# Search over biaxial strain in the (100) plane for a wanted strain normal to the plane of SnSiO4 (C2)

Sought: the biaxial strain in the (100) plane at which SnSiO4 (C2) has a strain normal to the plane of −0.30 %, within 0.05 %. Calculations with PBE in VASP 6.6.1. The available settings are limited to -3, -1.5, +1.5 and +3 %.

Starting at −1.5 %, the result is 0.41 %. It is known that a crystal that is stretched in a plane usually gets thinner across it. With the value too high, this favours +1.5 %, which gives −0.29 %. That matches −0.30 % within tolerance, and the search stops here, after two runs.